For SiO2 (rutile), we vary the biaxial strain in the (100) plane until the minimum direct gap matches 5.132 eV within 0.020 eV. All runs use LDA in FLEUR. A preceding relaxation with PBEsol provides the crystal structures used here. The available settings are limited to -1, -0.5, 0, +0.5 and +1 %.

Our starting point is 0 %, with a result of 5.348 eV. This is too high, and a single run does not show which way to go, so we add a run at +0.5 %. It gives 5.239 eV. From a straight line through the two most recent runs, the target lies at roughly +0.99 %. At +1 %, the closest available setting, we find 5.127 eV. The search therefore ends after three runs, since the result falls within the tolerance.